The thickness of a film with (0001) faces at which the electron affinity of Al2O3 (R-3c) comes to 1.471 eV, within 0.010 eV, is sought. Calculations were performed with LAK in VASP. Prior to these calculations, all structures were relaxed with PBEsol. No settings other than 6.5, 8.7, 10.8 and 13 Å were considered in the calculations.

The value obtained in the first run, at 8.7 Å, is 1.520 eV. The result lies above the target. To find the direction, a second run is performed at 6.5 Å, which yields 1.644 eV. Since the last step was in the wrong direction, the next run is made at 10.8 Å, on the opposite side. It yields 1.472 eV. The deviation from the target is within the tolerance. The search was therefore closed.